The aim is to find the pressure at which the lattice parameter a of TiNbMo4 (P2/m) reaches 2.7754 Å, to within 0.0010 Å. This is answered with r2SCAN calculations in VASP 6.6.1. Only the settings 0, 1.5, 3 and 6 GPa are available for these runs.

Starting at 0 GPa yields 2.8005 Å. It is known that pressure usually shortens the lattice parameters. With the present value too high, the search therefore moves to 1.5 GPa, which returns 2.7940 Å.

The last two points, joined by a straight line, meet the target at around 5.8 GPa. Taking the nearest available setting, 6 GPa, the result is 2.7760 Å. The target is reached to within tolerance, and the search ends.